Problem: which of 12 crystals that contain indium has a mean nearest-neighbour distance of 2.5860 Å, within 0.0300 Å? The mean nearest-neighbour distance is calculated with r2SCAN in the unnamed plane-wave code, one candidate at a time.

Known in advance for every candidate: the mean atomic mass.

\begin{tabular}{lrr}
\hline
candidate & structure & mean atomic mass (u) \\
\hline
InNiCu2 & F-43m & 75.15 \\
In3Co4Au & P-6m2 & 97.15 \\
Al4In2BiAs4P & P3m1 & 73.10 \\
La2InNi2 & P4/mbm & 102.01 \\
Al2In3As5 & R3m & 77.30 \\
Ga3InAsN3 & Amm2 & 55.12 \\
Sc3InN4 & P-6m2 & 38.21 \\
Al3Ga2InAs2P4 & Cm & 50.75 \\
ScInN2 & P-4m2 & 46.95 \\
ScAl2InN4 & I-4 & 33.72 \\
Sc3In & Cu3Au type & 62.42 \\
In2MoO6 & P4\_2/mnm & 46.84 \\
\hline
\end{tabular}

Earlier results for crystals that contain indium show that those with a higher mean atomic mass mostly have a larger mean nearest-neighbour distance. This guides the choice of the next candidate. We start with In2MoO6. The result is 1.9663 Å. Too low, so a higher mean atomic mass is chosen: Al2In3As5, at 77.30 u. Result: 2.5267 Å. To raise the result, In3Co4Au is taken next, with a higher mean atomic mass of 97.15 u. It gives 2.5769 Å. The result is within the tolerance, so this is the crystal that was looked for.